One candidate at a time, the maximum zone-centre phonon frequency without LO shift of 12 crystals of space group Pm-3m is calculated with MACE-MPA-0 in MACE until one lies within 10.00 cm⁻¹ of 451.72 cm⁻¹. Earlier calculations give the bulk modulus of each candidate, as listed below.

```
candidate  bulk modulus (GPa)
V3WC4                  360.36
Ca3SbN                  59.35
TiIn3N4                172.51
TiNb3N4                303.10
Ba3GeSe4                43.24
Sc3GaO                 105.32
La3AlN                  64.36
Ti3AlC                 157.51
Ta4C                   258.00
V3InN4                 221.31
Nb3AlN4                315.07
Ba3GeS4                 46.33
```

Among crystals of space group Pm-3m, a higher bulk modulus has mostly gone with a higher maximum zone-centre phonon frequency without LO shift in earlier results. The choice of candidates follows this trend.

The search opens with Ta4C, which gives 537.82 cm⁻¹. Since the result is above the target, the next candidate has a lower bulk modulus. The choice is TiIn3N4 (172.51 GPa), which gives 453.25 cm⁻¹. Its value matches the target of 451.72 cm⁻¹ within the tolerance, so the search ends here.